## Looking for a target effective hole mass among crystals that contain indium

Here's the question. We have 10 crystals that contain indium. Which one has an effective hole mass of 0.809 mₑ, within 0.080 mₑ? We calculate the effective hole mass with LDA in CP2K, one candidate at a time. Here is what earlier calculations give for the band gap of each candidate.

| candidate | structure | band gap (eV) |
|---|---|---|
| Ga2In2AsP3 | Amm2 | 0.513 |
| In2SeS | P-3m1 | 0.453 |
| ScInSi2O7 | C2 | 3.590 |
| InTlB2O6 | R-3 | 1.661 |
| Al3InP4 | P-4m2 | 1.422 |
| Al2InAs2P | I-4m2 | 1.204 |
| Sc2AlInN4 | Cmmm | 0.765 |
| ScInSiSnO7 | P1 | 2.994 |
| Sc3Ga2InN6 | P3m1 | 1.332 |
| YAl2Ga2InP6 | Cm | 1.162 |

Earlier results on crystals that contain indium tell us something. Band gaps and effective hole masses mostly rise together there. A larger band gap points to a larger effective hole mass. That guides the search.

Start with ScInSiSnO7. It comes out at 3.176 mₑ. Above target. Next is Sc2AlInN4, whose band gap is smaller, at 0.765 eV. We get 0.297 mₑ. Draw a straight line through the last two results. Target at a band gap of about 1.161 eV. So we take YAl2Ga2InP6, whose band gap is 1.162 eV. That gives 0.767 mₑ. Good. This is the crystal we wanted.